# Finding the share of P replaced by As at which MgGeP2 (I-42d) attains a chosen lattice parameter a

The aim here is to find at which share of P replaced by As the lattice parameter a of MgGeP2 (I-42d) comes to 5.8648 Å, within 0.0100 Å. I answer this with LDA calculations in CP2K 2026.2. Calculations can be carried out only at the following settings: 0, 25, 50, 75 and 100 %.

The initial calculation at 0 % resulted in 5.7171 Å. My first run, at an end of the range of settings, fell short of the target. With every remaining setting on one side of it, I continued with 50 % and obtained 5.8068 Å.

From a linear estimate through the last two points, the target should lie at roughly 82 %. I chose 75 % as the nearest available setting, which gave 5.8590 Å. The result agrees with the target within the tolerance, and the search was complete after three runs.